**Reaching a target volume per atom for ZnO (wurtzite) by varying the biaxial strain in the (0001) plane**

At which biaxial strain in the (0001) plane does the volume per atom of ZnO (wurtzite) reach 11.61 Å³, within 0.01 Å³? We answer this with Tersoff calculations in LAMMPS 22 Jul 2025. The calculations are limited to a fixed set of settings, namely -1.5, -1, -0.5 and 0 %.

The search begins at 0 %, with a result of 11.79 Å³. It is well established that stretching a crystal usually gives it more volume. With the current value too high, the sensible next choice is −0.5 %, and it yields 11.73 Å³. A straight line through the last two runs reaches the target at about −1.50 %. The nearest available setting is −1.5 %, which gives 11.61 Å³. This is close enough to the target of 11.61 Å³, within the tolerance, and the search ends after three runs.